# Finding the strain along [0001] under uniaxial stress that gives AlGaPN (P3m1) a chosen maximum zone-centre phonon frequency without LO shift

Here we search for one setting. What strain along [0001] under uniaxial stress brings the maximum zone-centre phonon frequency without LO shift of AlGaPN (P3m1) to 514 cm⁻¹? We accept any result within 1 cm⁻¹. The runs use VASP with PBEsol. We can only run the calculation at a fixed set of settings. These are 0, +1, +2 and +3 %.

Run one, at 0 %, gives 543 cm⁻¹. We started at the extreme setting. The value was too high. So we can only move in one direction, and +2 % comes next. It gives 524 cm⁻¹.

Fit a straight line to the last two points. The target falls at roughly +3.1 %. So we run at +3 %, the nearest setting. We get 514 cm⁻¹. This is within the tolerance, and the search ends. In total we made three runs.